At which share of Pb replaced by Sn does the lattice parameter a of LaPb3 (Cu3Au type) reach 4.9213 Å, to within 0.0060 Å? Calculations with rev-vdW-DF2 in CP2K 2026.2 answer this. The choice is restricted to 0, 33.3, 66.7 and 100 %.

The first run, at 100 %, gives 4.8762 Å. The first run used the setting at one end of the range, and its value was too low. Only settings on one side remain, so 33.3 % is next. It gives 4.9653 Å. A straight line through the last two runs reaches the target at about 66 %. The nearest available setting, 66.7 %, gives 4.9224 Å. That meets the target of 4.9213 Å within the tolerance, so no further runs are needed.